This section looks for one among 11 crystals of space group P-62m with a minimum direct gap of 0.661 eV, within 0.050 eV. Candidates are calculated one at a time with PBE in CP2K. For each candidate, the known mean atomic mass is listed below.

```
candidate,mean atomic mass (u)
Rb5AgSe3,86
Na2OsO4,43
Ba2NaLiAs2,76
NaS,28
Rb5NaSe3,76
Rb5CuSe3,81
Cs5NaSe3,103
Rb5AuSe3,96
SrLiP,42
K5NaSe3,51
CaLiP,26
```

The choice is guided by earlier results. For crystals of space group P-62m, those with a higher mean atomic mass mostly show a smaller minimum direct gap.

The search begins with CaLiP, which gives 1.539 eV. Since this is too high, Rb5CuSe3 is chosen next. Its mean atomic mass, 81 u, is higher. It gives 0.368 eV. The value is too low. So the search moves to a lower mean atomic mass. The next candidate is K5NaSe3 (51 u), which gives 1.151 eV. This lies above the target. A crystal with a higher mean atomic mass is tried next: Ba2NaLiAs2, at 76 u. The result is 0.680 eV. The result for Ba2NaLiAs2 is 0.680 eV. This meets the target.